# Setting the volume per atom of MgZn2O3 (R3) by adjusting the biaxial strain in the (0001) plane

The aim is to find the biaxial strain in the (0001) plane giving MgZn2O3 (R3) a volume per atom of 12.400 Å³, accurate to 0.010 Å³. Each run is a MACE-MPA-0 calculation in MACE 0.3.16. Any answer must be taken from the settings that can actually be run, which are 0, +0.8, +1.6 and +2.4 %.

The first run, at 0 %, gives 12.307 Å³.

So far the result is too low, and we know that stretching a crystal usually gives it more volume. That points to +0.8 % as the next setting. It gives 12.406 Å³. That is close enough to the target of 12.400 Å³, and the search stops after two runs.